Let's find which biaxial strain in the (100) plane brings the in-plane stress of Ga2SbAs (P-4m2) to -2.0 GPa, within 0.2 GPa. The calculations use PBEsol in GPAW. Runs exist for -1.6, -0.8, +0.8 and +1.6 %. Those are the only settings we can pick from.

The first run, at +0.8 %, gives 1.0 GPa. The current value is too high. It is known that more stretching needs more tensile stress. Following that, the next setting is -0.8 %, with a result of -1.0 GPa. If we draw a straight line through the last two runs, it reaches the target at about -1.60 %. The nearest setting we can use is -1.6 %, and that gives -2.1 GPa. That meets the target of -2.0 GPa within the tolerance. The search took three runs in total.